Search among 9 crystals of space group P-43m that contain nitrogen for a density of 3.657 g/cm³, within 0.090 g/cm³. Method: LAK in VASP, one candidate per run. For each candidate the mean atomic mass is known in advance:

```
candidate,mean atomic mass (u)
Ga4Sb3N,82.3
Ga3AlN4,36.5
Sc3AlN4,27.2
Al3AsN4,26.5
In4P3N,70.8
TiAl3N4,23.1
In4Sb3N,104.8
In4As3N,87.3
GaIn3N4,58.8
```

Among crystals of space group P-43m that contain nitrogen, a higher mean atomic mass mostly goes with a higher density, according to earlier results. The search uses this.

The first candidate is GaIn3N4, with a density of 6.499 g/cm³. A candidate with a lower mean atomic mass should bring the value down. The next one is TiAl3N4, whose mean atomic mass is 23.1 u, and it gives 3.467 g/cm³. The last two results, joined by a straight line, place the target near a mean atomic mass of 25.3 u. Al3AsN4, with 26.5 u, is closest of those left. Result: 3.716 g/cm³. This crystal is the one sought. Search complete.